### Setting the pressure to obtain a given basal-plane phonon-limited electron mobility at 300 K for Al4C3 (R-3m)

For Al4C3 (R-3m), we search for the pressure that gives a basal-plane phonon-limited electron mobility at 300 K of 340.36 cm²/(V s), within 4.00 cm²/(V s), using PBEsol as implemented in Quantum ESPRESSO 7.5. Mobilities combine HSE06 bands (VASP) with GGA electron–phonon couplings (Quantum ESPRESSO). We compute this quantity only at 0, 4, 8, 12 and 16 GPa.

The search begins at 0 GPa, which yields 309.15 cm²/(V s). The search starts at one end of the range, where the value turns out too low. The remaining settings all lie on one side, and the run with 8 GPa returns 361.25 cm²/(V s). A linear estimate from the last two runs puts the target near 4.8 GPa, so we run at 4 GPa, the closest available setting, and obtain 339.94 cm²/(V s). The result meets the tolerance, and no further runs are needed.